### MgZnO2 (Pmn2_1): the biaxial strain in the (001) plane required for a specified mean nearest-neighbour distance

We searched for the biaxial strain in the (001) plane that brought the mean nearest-neighbour distance of MgZnO2 (Pmn2_1) to 1.973 Å, within 0.001 Å, using PET-MAD-S 1.6 calculations performed with UPET. The grid of settings comprised -0.8, 0, +0.8 and +1.6 % only.

Starting at −0.8 %, we obtained 1.960 Å. The value obtained so far was too low. Since stretching a crystal usually moves its atoms apart, the next run used +0.8 %, which gave 1.973 Å. This was within the tolerance, and the search ended.